Here we want to know what biaxial strain in its plane brings the maximum zone-centre phonon frequency without LO shift of ZrSeS (single layer) to 302 cm⁻¹, within a tolerance of 1 cm⁻¹. Each step is a calculation with SevenNet-0 using SevenNet 0.13.0. Keep in mind that runs can only be done at the following settings: 0, +0.5, +1 and +2 %.

The first calculation, at +0.5 %, gives 307 cm⁻¹. That is too high. With only one run, we do not yet know which way to go, so a second run is made at +2 %. It gives 298 cm⁻¹. Next, we draw a straight line through the last two points. It meets the target near +1.33 %, so we run at +1 %, the closest setting, and get 304 cm⁻¹. Since +1 % and +2 % are neighbouring settings and their results lie on opposite sides of 302 cm⁻¹, there is nothing in between to try, and neither result is within the tolerance. The best we can report is +1 %, with 304 cm⁻¹. Linear interpolation between the two gives about +1.33 % as the point where the target would be reached.

To keep track of what we did, the next table gathers each run in the order it was made.

| strain (%) | max. phonon at Γ, no LO shift (cm⁻¹) |
|---|---|
| 0.5 | 307 |
| 2 | 298 |
| 1 | 304 |